**Finding the pressure that gives GaB2AsN2 (P3m1) a chosen change in volume per atom**

At what pressure does the change in volume per atom of GaB2AsN2 (P3m1) reach −1.90 %, to within 0.30 %? We answer this with calculations using PET-OMat-S in UPET 0.3.1. We can carry out runs at 2.5, 5, 7.5 and 10 GPa and at no other settings.

Starting at 5 GPa, we find −2.75 %. Too low, then. One point says nothing about direction, so we add a run at 2.5 GPa and obtain −1.43 %. The target of −1.90 % lies between the results for 2.5 GPa and 5 GPa, two neighbouring settings, but neither result is within the tolerance. The closer of the two is 2.5 GPa, with −1.43 %. A straight line between the two results reaches the target at about 3.4 GPa.